## Screening of crystals of two elements for a target maximum zone-centre phonon frequency without LO shift

It is to be found which of 10 crystals of two elements reaches a maximum zone-centre phonon frequency without LO shift of 360 cm⁻¹ to within 30 cm⁻¹. For this, PBE calculations in Quantum ESPRESSO are run on one candidate at a time.

The mean nearest-neighbour distance of each candidate, as known from earlier calculations, is listed in the following table.

```
candidate           mean nearest-neighbour distance (Å)
GaSb (wurtzite)                                    2.69
BAs (zinc blende)                                  2.09
RbI (CsCl type)                                    3.89
NaTl2 (P6/mmm)                                     3.28
BP (zinc blende)                                   1.97
CaS (P6_3/mmc)                                     2.78
AlAs (zinc blende)                                 2.48
BN (zinc blende)                                   1.57
LaHg2 (P6/mmm)                                     3.11
BSb (zinc blende)                                  2.28
```

For crystals of two elements, it is known from earlier results that a larger mean nearest-neighbour distance mostly goes with a lower maximum zone-centre phonon frequency without LO shift. Candidates are chosen with this in mind.

A first calculation was made for BSb, giving 582 cm⁻¹. That is too high, so the next candidate should have a larger mean nearest-neighbour distance: GaSb, with a mean nearest-neighbour distance of 2.69 Å. It gives 212 cm⁻¹. A linear estimate from the last two results places the target near a mean nearest-neighbour distance of 2.53 Å. The closest remaining candidate is AlAs, at 2.48 Å, for which 346 cm⁻¹ was obtained. Since this crystal meets the target, it is taken as the result of the search, which required three runs.